A search among crystals that contain cobalt for a given formation energy

Which of 15 crystals that contain cobalt has a formation energy of −1.115 eV/atom, within 0.050 eV/atom? The formation energy is calculated for one candidate at a time, with PBEsol in the unnamed code. The table below shows the mean nearest-neighbour distance for each candidate. The values come from earlier calculations.

| candidate | structure | mean nearest-neighbour distance (Å) |
|---|---|---|
| Gd2TiCoO6 | Fm-3m | 2.04 |
| FeCo3Ge | Cmcm | 2.39 |
| CoNi2PtRu4 | P4/mmm | 2.56 |
| CrCoPt2O4 | P-1 | 1.93 |
| Al4Co | Ccce | 2.38 |
| MnCoNi2 | Pmmm | 2.44 |
| MnFe3Co4B4 | Amm2 | 2.10 |
| Fe2Co3Ge | P-3m1 | 2.42 |
| InFe3Co2Ir2 | Pmmm | 2.52 |
| CoCu2Pt2 | R3m | 2.57 |
| Fe3Co3NiPd2 | P31m | 2.49 |
| Co3Ni2Ir | P-3m1 | 2.46 |
| CoW | R-3m | 2.62 |
| Mn2Fe2Co | C2/m | 2.39 |
| TiAl2Co | P4/mmm | 2.53 |

We choose candidates using a trend in earlier results for crystals that contain cobalt. In these, the formation energy is mostly higher when the mean nearest-neighbour distance is larger. The search begins with CoW. Its formation energy is 0.283 eV/atom. This is too high, so the next candidate has a smaller mean nearest-neighbour distance: Al4Co, with 2.38 Å. It gives −0.069 eV/atom. Too high. A crystal with a smaller mean nearest-neighbour distance is next. MnFe3Co4B4 has 2.10 Å and gives −0.355 eV/atom. The result is above the target. The next choice is CrCoPt2O4, with a smaller mean nearest-neighbour distance of 1.93 Å. It gives −1.130 eV/atom. This crystal meets the target. The search took four runs.